Which pressure gives ZnAu (CsCl type) the mean nearest-neighbour distance we want?

The task is to find the pressure at which ZnAu (CsCl type) has a mean nearest-neighbour distance of 2.6957 Å, within 0.0060 Å. I use PBEsol in Quantum ESPRESSO 7.5 for the calculations. Keep in mind that the calculations cover just 0, 5, 10 and 15 GPa. Values in between were not computed.

I begin with 10 GPa, which yields 2.6533 Å. The current result is too low. I use the fact that pressure usually brings the atoms closer together to choose the side, and run 5 GPa. The result is 2.6774 Å. According to a linear estimate from the last two runs, about 1.2 GPa should hit the target. The nearest available choice is 0 GPa. It yields 2.7057 Å. The target of 2.6957 Å falls between the results of the neighbouring settings 0 GPa and 5 GPa, and neither lies within the tolerance. So I end without a match and note 0 GPa as the closest, with 2.7057 Å. Drawing a straight line between the two results, I estimate about 1.8 GPa.